### Tuning the formation energy of ZrO2 (P2_1/c) by share of Zr replaced by W

The aim was to find the share of Zr replaced by W at which ZrO2 (P2_1/c) attained a formation energy of -3.815 eV/atom within 0.100 eV/atom. Calculations were performed with r2SCAN in the unnamed code. Only the settings 0, 25, 50, 75 and 100 % were available for the calculations.

The first run, at 25 %, gave -3.183 eV/atom. The value so far was too high, so a second calculation was performed at 75 % to determine the direction. This gave -2.204 eV/atom. The last step went in the wrong direction, so the next run was made on the other side, at 0 %. It gave -3.747 eV/atom. With this value within the tolerance, the search ended.

For reference, the complete set of runs is tabulated below in the order of execution.

```
share replaced (%),formation energy (eV/atom)
25,-3.183
75,-2.204
0,-3.747
```